Ga3InSb4 (Amm2): finding the share of Sb replaced by As that gives a chosen lattice parameter a

At what share of Sb replaced by As does the lattice parameter a of Ga3InSb4 (Amm2) reach 4.31 Å, within 0.02 Å? Calculations with PBE in Quantum ESPRESSO 7.5 answer this question. The settings open to calculation are 0, 25, 50, 75 and 100 %.

Starting at 100 %, we obtain 4.14 Å. With the first run at the edge of the range and its value too low, one side of the range is closed. The next run is at 50 %. Its value is 4.32 Å. This meets the target of 4.31 Å. The setting is 50 %, with a value of 4.32 Å, found after two runs.